Finding the pressure that gives CuAg2Sn (P3m1) its wanted lattice parameter c

We ask at which pressure the lattice parameter c of CuAg2Sn (P3m1) reaches 8.6314 Å, within 0.0200 Å, and answer this with calculations using PET-MAD-S 1.6 in UPET. Runs are available at 0, 5, 10 and 20 GPa and at no other settings.

Starting at 0 GPa, we find 8.8528 Å. The value so far is too high. Since pressure usually shortens the lattice parameters, the search moves to 10 GPa, which gives 8.6328 Å. With this result inside the tolerance, the search concludes.